## Searching among films with (11-20) faces for a crystal with a chosen electron affinity

Among 13 films with (11-20) faces, one with an electron affinity of 4.8 eV within 0.1 eV is sought. The calculations use optB88-vdW in VASP 6.6.1, one candidate at a time. Before these calculations, all structures were relaxed with PBEsol. Listed here is band gap for the candidates, as found in earlier calculations.

| candidate | crystal structure | film | band gap (eV) |
|---|---|---|---|
| SrZrBi2(11-20) | R-3m | 4.3 Å | 0.7 |
| Be3Si3SbP5(11-20) | – | 11 Å, Sb at the surface | 0.3 |
| Al3B5Sb2N10(11-20) | – | 7 Å, Sb at the surface | 2.1 |
| K2SeBr2O5(11-20) | – | 12 Å, Se at the surface | 2.3 |
| MgPbSeS(11-20) | R3m | 8.0 Å | 1.8 |
| Al2CO(11-20) | P-6m2 | 8.6 Å | 2.2 |
| GaAlAs2(11-20) | R3m | 16.0 Å | 1.0 |
| SiGeSn2(11-20) | R3m | 8.6 Å, H-capped | 0.9 |
| In3As2P(11-20) | P3m1 | 8.5 Å | 0.9 |
| AlBN2(11-20) | – | 7 Å, Al at the surface | 2.1 |
| BeSiP2(11-20) | – | 11 Å, P at the surface | 0.3 |
| Li4CuAuSb2(11-20) | R3m | 11.3 Å | 0.2 |
| GaInSbAs(11-20) | P3m1 | 10.7 Å | 0.7 |

Guiding the choice is a rule from earlier results for films with (11-20) faces: as band gap rises, electron affinity mostly falls.

A first calculation on SiGeSn2(11-20) yields 3.9 eV.

Too low. Next is Be3Si3SbP5(11-20), whose band gap of 0.3 eV is smaller, with a result of 4.8 eV.

With this result the crystal that was looked for has been found.